# Biaxial strain in the (001) plane as a handle on the lattice thermal conductivity at 300 K of LiGeBO4 (I-4)

Task: find the biaxial strain in the (001) plane at which the lattice thermal conductivity at 300 K of LiGeBO4 (I-4) reaches 14.8 W/(m K), within 0.2 W/(m K). Each trial is a PET-OMat-S calculation in UPET 0.3.1. Runs can only be set up at the following settings: -0.8, 0, +0.8 and +1.6 %.

A first calculation at 0 % yields 17.3 W/(m K).

Next, to find out which way to move from a value that is too high, we run at +1.6 %: 14.9 W/(m K). Since this is within the tolerance, no further runs are needed. In total the search took two runs.